Goal: a formation energy of −1.32 eV/atom, within 0.08 eV/atom, among 14 crystals of space group R-3m that contain sulfur. One candidate per run, calculated with SevenNet-0 in SevenNet 0.13.0.

Each candidate is listed with its known mean atomic mass:

```
candidate   mean atomic mass (u)
Fe3Co3S8                      43
Rb2Al2SO3                     38
Rb2PbSeSO6                    53
MnCuS2                        46
In2TeS                        97
Co3Sn2S2                      68
BaCaS2                        60
Cs2Al2SO3                     50
ZnBeS2                        35
K2Al2SO3                      27
Hg2SeS                       128
SrPbS2                        90
Ni3Pb2S2                      94
Mg6ZnS7                       31
```

Within crystals of space group R-3m that contain sulfur, candidates with a higher mean atomic mass have mostly shown a higher formation energy in earlier results, which directs the selection.

The search starts with Rb2PbSeSO6, whose formation energy comes out as −1.45 eV/atom.

This is too low, so the next candidate has a higher mean atomic mass: BaCaS2, with 60 u. It gives −2.10 eV/atom.

The step to BaCaS2 led away from the target, which shows that mean atomic mass is only a rough guide. The search proceeds. Next, with a higher mean atomic mass: SrPbS2 (90 u), giving −1.34 eV/atom.

This is the crystal being looked for. The search ends after three runs.